Which of 10 crystals of space group C2/m reaches a minimum direct gap of 3.94 eV, within 0.10 eV? To answer this, the minimum direct gap is computed with HSE06 in the unnamed plane-wave code for one candidate at a time. As a starting point, the workflow draws on earlier calculations of the mean nearest-neighbour distance, listed here for every candidate.

| candidate | mean nearest-neighbour distance (Å) |
|---|---|
| Mg5CdS6 | 2.588 |
| AlWO4 | 1.897 |
| MgP2O6 | 1.573 |
| YS2 | 2.505 |
| AlGa2Ag3O6 | 1.981 |
| CdPb5S6 | 2.828 |
| Sc2Al2InN5 | 2.092 |
| Y2Sc2InN5 | 2.273 |
| SrC2 | 1.749 |
| Sn2Te5 | 2.852 |

In earlier results for crystals of space group C2/m, crystals whose mean nearest-neighbour distance is larger mostly have a minimum direct gap that is smaller, which serves as a guide for the selection.

For Mg5CdS6, the first crystal calculated, the minimum direct gap is 3.08 eV. Since the result lies below the target, a crystal with a smaller mean nearest-neighbour distance is taken next: Y2Sc2InN5, at 2.273 Å, which gives 2.17 eV. Contrary to the rule of thumb, Y2Sc2InN5 lands further from the target, so the mean nearest-neighbour distance cannot be the only factor. The search goes on. Since the result lies below the target, a crystal with a smaller mean nearest-neighbour distance is taken next: AlWO4, at 1.897 Å, which gives 2.39 eV. With the last result too low, MgP2O6 is chosen next for its smaller mean nearest-neighbour distance of 1.573 Å. Its calculation gives 7.36 eV. The linear estimate from the last two results is a mean nearest-neighbour distance of about 1.796 Å. Among those left, SrC2 lies closest (1.749 Å) and gives 3.99 eV. This crystal satisfies the target within the tolerance, which ends the search after five runs.